### Target density for Ge3N4 (P6_3/m) and the share of Ge replaced by Si that gets there

Runs with PET-OMat-S+D3(BJ) in UPET 0.3.1 are used to pin down the share of Ge replaced by Si at which the density of Ge3N4 (P6_3/m) equals 4.641 g/cm³, to within 0.100 g/cm³. The set-up allows 0, 33.3, 66.7, 83.3 and 100 % only, so any answer has to come from one of these.

We begin at 66.7 %, which gives 3.953 g/cm³. Too low so far. A second run at 33.3 % is needed to see which way to move. Result: 4.622 g/cm³. That meets the target: 33.3 %, with 4.622 g/cm³, after two runs in all.